Searching sheets that contain germanium for a chosen ionisation energy

In this example we search 9 sheets that contain germanium for one with an ionisation energy of 7.47 eV, within 0.07 eV. Each candidate's ionisation energy is calculated in turn with HSE06 in VASP 6.6.1. These calculations start from crystal structures that had been relaxed with another method, namely PBEsol. Before we begin, it helps to look at the band gap of each candidate, known from earlier calculations.

| candidate | band gap (eV) |
|---|---|
| CdGeI4 | 2.814 |
| HgGeI4 | 1.694 |
| GeSnBi4Se8 | 0.890 |
| GeSnSeO3 | 3.172 |
| ZnGeI4 | 2.406 |
| GeSn3S8 | 2.053 |
| CdGeCl6 | 4.125 |
| Ge2Sn2Se5O3 | 0.402 |
| Ge4TeSe3 | 1.143 |

For sheets that contain germanium, earlier results suggest that the ionisation energy is mostly higher where the band gap is larger. This is our guide in choosing the next candidate.

Our first calculation is for CdGeCl6, and it gives 8.68 eV. We are above the target, so we go to CdGeI4, whose band gap is smaller at 2.814 eV. This gives 6.29 eV. Fitting a straight line to the last two results, we expect the target near a band gap of 3.461 eV. We try GeSnSeO3, the nearest remaining candidate at 3.172 eV, and get 7.48 eV. This is within the tolerance, so this crystal is the one we were looking for.